The aim is to find the biaxial strain in the (10-10) plane at which LuAlO3 (P6_3/mmc) has a minimum direct gap of 3.966 eV to within 0.004 eV. Each run is a PBE calculation in CP2K. The geometries come from a prior relaxation with r2SCAN. No settings other than -1.5, -1, -0.5 and 0 % can be run.

A first calculation at 0 % returns 3.936 eV.
Too low a value from the first run, made at the outermost setting, leaves one side to search. Running -0.5 % next yields 3.967 eV.
The tolerance is met, and the search concludes.